# Pressure as a control on the density of Mg2Sn (antifluorite)

For Mg2Sn (antifluorite), the question is which pressure yields a density of 3.50 g/cm³ within 0.01 g/cm³. Calculations with PBEsol, carried out in CP2K 2026.2, provide the answer. It should be kept in mind that the calculations were restricted to 0, 0.5, 1 and 1.5 GPa.

A first calculation at 1.5 GPa gives a value of 3.58 g/cm³.

The current value is too high, and the physics offers a clear guide here: pressure raises the density. Following this, the search turns to 0.5 GPa, where the value is 3.50 g/cm³. This meets the target of 3.50 g/cm³ within the tolerance, which concludes the search after two runs.